Which of 10 films with (11-20) faces has a density of states near the Fermi level of 0.68 states/eV per atom, within 0.03 states/eV per atom? To answer this, the density of states near the Fermi level was calculated one candidate at a time using PBEsol in the unnamed plane-wave code. From earlier calculations, the mean nearest-neighbour distance is available for every candidate, as shown in the following table.

| candidate | crystal structure | film | mean nearest-neighbour distance (Å) |
|---|---|---|---|
| TaNb3C4(11-20) | R-3m | 7.9 Å | 2.1396 |
| Ti3AlN4(11-20) | P3m1 | 4.8 Å | 1.8814 |
| VSi2(11-20) | P6_222 | 5.3 Å | 2.4460 |
| V2Ru3Ge2(11-20) | R3m | 8.3 Å | 2.4351 |
| MoSiC2(11-20) | P3m1 | 6.2 Å | 1.8742 |
| CaLa2Lu3(11-20) | – | 11 Å, Ca at the surface | 3.3447 |
| ZrHfC2(11-20) | P-6m2 | 6.7 Å | 2.0722 |
| Li2Mg4CoAu(11-20) | R-3m | 11.3 Å | 2.6663 |
| TaNbC2(11-20) | P-6m2 | 5.6 Å | 2.0728 |
| ThCd2(11-20) | – | 8 Å, Th at the surface | 3.0524 |

Among films with (11-20) faces, previous results suggest that when the mean nearest-neighbour distance is larger, the density of states near the Fermi level is mostly higher too, so this relation was used to select candidates.

The search begins with CaLa2Lu3(11-20), for which the calculation gives 1.52 states/eV per atom. The value is above the target, so the search moves to a candidate with a smaller mean nearest-neighbour distance. This is TaNb3C4(11-20), whose mean nearest-neighbour distance is 2.1396 Å, and it gives 0.52 states/eV per atom. From a linear estimate based on the last two results, the target lies at a mean nearest-neighbour distance of about 2.3324 Å. I therefore chose V2Ru3Ge2(11-20), the nearest remaining candidate with 2.4351 Å, which gives 0.67 states/eV per atom. Since this result lies within the tolerance, this crystal is the one being looked for, and the search was complete after three runs.